For ZnTe (zinc blende), the task is to find the biaxial strain in the (001) plane at which the volume per atom equals 28.386 Å³ to within 0.030 Å³. The runs below are PBEsol calculations done in VASP. The set of allowed settings is limited to 0, +1, +2 and +3 %.

We start at 0 %. This gives 27.938 Å³. To correct a value that is too low, we use the fact that stretching a crystal usually gives it more volume. This leads to +2 %, and the run gives 28.403 Å³. This meets the tolerance, and the search finishes.